## The volume per atom of crystals that contain sodium: finding a match to a target

Among 10 crystals that contain sodium, one with a volume per atom of 30.4 Å³, within 0.5 Å³, is sought. Candidates are calculated one at a time with rev-vdW-DF2 in VASP.

Known values of mean atomic mass for the candidates:

| candidate | structure | mean atomic mass (u) |
|---|---|---|
| NaMg2As2 | R-3m | 44.29 |
| NaGaSeS | R3m | 50.94 |
| Na2Ga2TeSe3 | P3m1 | 68.74 |
| Na2Co3F8 | R-3m | 28.83 |
| NaBiS2 | R-3m | 74.02 |
| NaBiHN | R3m | 61.75 |
| Na4BrCl3 | Pm-3m | 34.78 |
| NaSn2As2 | R-3m | 82.05 |
| KNaAlGaTe4 | I222 | 83.65 |
| NaAlBrN | R3m | 35.97 |

The choice is guided by earlier results for crystals that contain sodium: where the mean atomic mass is higher, the volume per atom is mostly larger as well.

The first candidate is NaAlBrN, with a volume per atom of 23.2 Å³.

Too low. Moving to a higher mean atomic mass, the next candidate is NaBiHN (61.75 u), which yields 15.8 Å³.

Moving to NaBiHN took the result away from the target, so the mean atomic mass is only a rough guide. The search goes on. Being too low, the result leads to KNaAlGaTe4, a candidate with a higher mean atomic mass of 83.65 u. Its calculation gives 30.2 Å³.

This is the crystal that was looked for, and the search ends.